## Crystals that contain magnesium screened for a given elastic constant C12

We searched 11 crystals that contain magnesium for one with an elastic constant C12 of 110.9 GPa, within 3.0 GPa, calculating the elastic constant C12 of each candidate in turn with PBE+D3(BJ) in CP2K 2026.2. The mean nearest-neighbour distance of each candidate was already known from earlier calculations and is listed below.

```
candidate     structure  mean nearest-neighbour distance (Å)
Mg2SeS              R3m                               2.4906
MgCuSn     half-Heusler                               2.6870
MgAl2As2           R-3m                               2.5610
Mg4ZnO5            I4/m                               2.1107
Mg4ZnSe5           I4/m                               2.6958
MgTl2As2           R-3m                               2.8225
MgGeO3              R-3                               1.9177
SrMgF4           P4/mmm                               2.3062
LiMgSn     half-Heusler                               2.7603
MgAuSn     half-Heusler                               2.7973
Mg3ZnO4           Pm-3m                               2.1287
```

Among crystals that contain magnesium, earlier results indicated that the elastic constant C12 was mostly lower where the mean nearest-neighbour distance was larger. The search was guided by this. First, Mg2SeS was calculated, giving an elastic constant C12 of 38.8 GPa. The value fell short of the target, so the search turned to a crystal with a smaller mean nearest-neighbour distance, MgGeO3 at 1.9177 Å. The result was 125.4 GPa. A linear estimate based on the last two results gave a mean nearest-neighbour distance of about 2.0136 Å. Mg4ZnO5, with 2.1107 Å, came nearest of the candidates left and gave 84.0 GPa. The search was closed after three runs without a result. Judging by the computed values and the rule used to choose candidates, the wanted mean nearest-neighbour distance lay between 1.9177 Å and 2.1107 Å. None of the untried candidates had a mean nearest-neighbour distance in that interval. MgGeO3's value of 125.4 GPa was the closest one reached.